This search looked for a crystal among 12 crystals of space group P3m1 whose density of states near the Fermi level was 0.321 states/eV per atom to within 0.030 states/eV per atom. Each candidate was calculated separately with r2SCAN in VASP. The crystal structures had been relaxed with r2SCAN+rVV10 before these calculations. Each candidate is listed below with its mean atomic mass, which was known before the search.

| candidate | mean atomic mass (u) |
|---|---|
| AlGa2SbN2 | 52.7 |
| PtWSe4 | 115.8 |
| TiSnTe4 | 112.8 |
| HfSi3Ge2C2 | 54.0 |
| ReSnTe4 | 135.9 |
| Ga4SbN3 | 55.3 |
| ZrSi3Ge2C2 | 43.1 |
| Si3Ge2PbC2 | 57.6 |
| Ge5PbC2 | 74.3 |
| Re2Te2SeS | 123.1 |
| SiGe5C2 | 51.9 |
| Ge5SnC2 | 63.2 |

Candidates were picked using a trend seen in earlier results for crystals of space group P3m1, where those with a higher mean atomic mass mostly showed a higher density of states near the Fermi level. The search began with SiGe5C2, whose density of states near the Fermi level came out as 0.260 states/eV per atom. Being too low, the value called for a crystal with a higher mean atomic mass. Ge5SnC2, at 63.2 u, was chosen and gave 0.338 states/eV per atom. Its result lay close enough to the target of 0.321 states/eV per atom, so this was the crystal that was looked for.